**Finding the strain along [001] under uniaxial stress that gives CsSnI3 (cubic perovskite) a chosen transverse strain**

Here the task is to find the strain along [001] under uniaxial stress that brings the transverse strain of CsSnI3 (cubic perovskite) to -0.188 %, with a tolerance of 0.020 %. The runs are done with r2SCAN+SOC in the unnamed code. Keep in mind that the only settings I am able to compute are -1.6, -0.8, +0.8 and +1.6 %.

Starting at -0.8 %, I find 0.092 %. So far the result is too high, and I know that a crystal that is stretched in one direction usually shrinks across it. That points me to +1.6 %. It gives -0.175 %. That meets the target -0.188 % within the tolerance, and I stop.